For C (R-3m), the biaxial strain in the (0001) plane is varied until the mean nearest-neighbour distance is 1.3842 Å within 0.0020 Å. All runs use LDA in CP2K. No settings other than -3, -2, -1 and 0 % are available for runs.

A first run at 0 % yields 1.4117 Å. So far the result is too high, and because stretching a crystal usually moves its atoms apart, the search moves to −2 %: 1.3834 Å. With 1.3834 Å, the run at −2 % meets the target after two runs.